# Adjustment of strain along [001] under uniaxial stress to obtain a given density in Zr3HfTiN5 (Cm)

At which strain along [001] under uniaxial stress does the density of Zr3HfTiN5 (Cm) come to 8.111 g/cm³, within a tolerance of 0.008 g/cm³? This is established through calculations with PET-MAD-S 1.6 using UPET 0.3.1. Only the settings -2.4, -1.2, 0, +1.2 and +2.4 % are accessible to calculation.

The starting point is +2.4 %, which gives 8.097 g/cm³. The result so far is too low. The relation that stretching a crystal usually lowers its density determines the side on which the search continues, and the calculation at 0 % yields 8.174 g/cm³.

With the target bracketed by the runs at 0 % and +2.4 %, an intermediate setting of +1.2 % is tried, giving 8.136 g/cm³. The search ends without a setting that meets the tolerance. The target of 8.111 g/cm³ falls between the values obtained for +1.2 % and +2.4 %, two neighbouring settings, and the nearer result is that of +2.4 %, namely 8.097 g/cm³. Interpolating linearly between them gives an estimate of about +2.0 %.